# Reaching a wanted volume per atom in Pt8Si7Ge (Cm): a scan of the biaxial strain in the (010) plane

Calculations with PBEsol in SIESTA 5.4.2 are used to find the biaxial strain in the (010) plane at which Pt8Si7Ge (Cm) has a volume per atom of 15.23 Å³, to within 0.01 Å³. The choice is limited to -0.5, 0, +0.5 and +1 %, because runs were possible only at these settings.

At 0 %, the first calculation gives 15.19 Å³.

Up to this point the value was too low. It is known that stretching a crystal usually gives it more volume, so the search moved to +0.5 % and obtained 15.25 Å³. Both 0 % and +0.5 % miss the target of 15.23 Å³, one from above and one from below, and no setting lies between them. The closer one is +0.5 %, which gave 15.25 Å³. Drawing a straight line between the two results gives about +0.33 % for the target.